# Screening films that contain zirconium for a required ionisation energy

Using PBE0@PBE in GPAW, we calculate the ionisation energy of 12 films that contain zirconium one by one until we find a value within 0.10 eV of 5.54 eV. Structural relaxation was done separately, with PBEsol, ahead of the calculations reported here. From earlier calculations, the band gap of each candidate is already known:

```
candidate,crystal structure,film,band gap (eV)
ZrGeSO3(001),–,"10 Å, S at the surface",3.0
ZrHfO4(010),Pc,10.1 Å,6.0
ZrSiO4(100),I4_1/amd,9.9 Å,7.1
ZrS2(010),P2_1/c,9.5 Å,2.4
ZrGeSeO3(001),–,"10 Å, Se at the surface",2.0
Zr3Se2O4(001),–,"8 Å, Se at the surface",2.6
ZrSiC2(11-20),P3m1,6.6 Å,1.5
Zr4HfO10(100),I4/m,8.0 Å,3.1
Ca2ZrSnS6(010),P2_1/c,3.5 Å,2.8
ZrO2(100),P4_2/nmc,7.2 Å,6.1
BaSrZr2O6(100),I-42m,8.7 Å,6.0
Zr3S2O4(001),–,"8 Å, S at the surface",3.4
```

Among films that contain zirconium, a larger band gap has mostly gone with a higher ionisation energy in earlier results, and this guides which candidate to try next.

1. Starting with Zr3Se2O4(001), we obtain 6.72 eV.
2. That is above the target, so the next candidate should have a smaller band gap: ZrSiC2(11-20), whose band gap is 1.5 eV. It gives 4.58 eV.
3. The last two results, joined by a straight line, indicate a band gap of about 2.0 eV. The next candidate is therefore ZrGeSeO3(001), whose band gap of 2.0 eV is closest, and the calculation gives 5.56 eV.

This is close enough to the target, and the search among the candidates ends here after three runs.